# Sc2In (P6_3/mmc): setting the volume per atom with the biaxial strain in the (11-20) plane

At what biaxial strain in the (11-20) plane does the volume per atom of Sc2In (P6_3/mmc) come to 22.145 Å³, within 0.020 Å³? Calculations with PBEsol in VASP 6.6.1 answer this. The available settings are limited to -0.5, 0, +0.5 and +1 %.

We start at 0 % and get 22.302 Å³. Our current value is too high, and stretching a crystal usually gives it more volume. The search therefore moves to −0.5 %, which gives 22.157 Å³. This is close enough to the target, and no further runs are needed.